We set out to find which pressure gives InCuTe2 (I-42d) a bulk modulus of 64.6 GPa, within 1.0 GPa, by calculating with PBEsol in VASP. The choice is limited, as the calculations can be carried out only at 0, 1.5, 3 and 6 GPa.

Starting at 0 GPa, we obtain 50.8 GPa. The search began at an extreme setting, and the result came out too low. That leaves settings on one side only. Trying 3 GPa next gives 65.1 GPa. This falls within the tolerance of the target, and the search ends after two runs. To hit 64.6 GPa exactly, interpolation between the runs suggests a setting of about 2.90 GPa.